## A search over the biaxial strain in the (001) plane for the mean nearest-neighbour distance of Cd2TeSe (P-4m2)

The target is a mean nearest-neighbour distance of 2.675 Å for Cd2TeSe (P-4m2), with a tolerance of 0.001 Å, and the setting to be varied is the biaxial strain in the (001) plane. The calculations are done with PBEsol in GPAW 26.7.0. For this question, the available settings are -2.4, -1.6, -0.8 and 0 %. Runs at any setting in between cannot be made.

The first calculation, at 0 %, gives 2.687 Å. Stretching a crystal usually moves its atoms apart, as is known from physics. With the current value too high, this fixes the side on which the next setting lies, and -0.8 % was therefore run. Its result was 2.682 Å. The last two runs define a straight line that crosses the target at about -1.92 %. Of the available settings, -1.6 % is closest, and it yields 2.678 Å. By a linear estimate from the two most recent runs, the target lies at about -2.20 %. The calculation at the nearest available setting, -2.4 %, gives 2.673 Å. The search ends without a setting that meets the target of 2.675 Å. It lies between the results of -2.4 % and -1.6 %, two neighbouring settings, and neither is close enough. The nearer one is -2.4 %, which gives 2.673 Å. Joining the two results by a straight line, one would expect to reach the target at about -2.08 %.